# Finding the share of Ge replaced by C for a target lattice parameter a in SiGe (zinc blende)

The question is at which share of Ge replaced by C the lattice parameter a of SiGe (zinc blende) reaches 4.337 Å, within 0.060 Å. Calculations with r2SCAN in GPAW answer it. The only settings that can be computed are 0, 25, 75 and 100 %.

The first run is at 75 %. It gives 4.672 Å. The result is above the target. A single run gives no direction. So a second run follows at 100 %, and it gives 4.364 Å. This value is close enough to 4.337 Å. The search ends after two runs.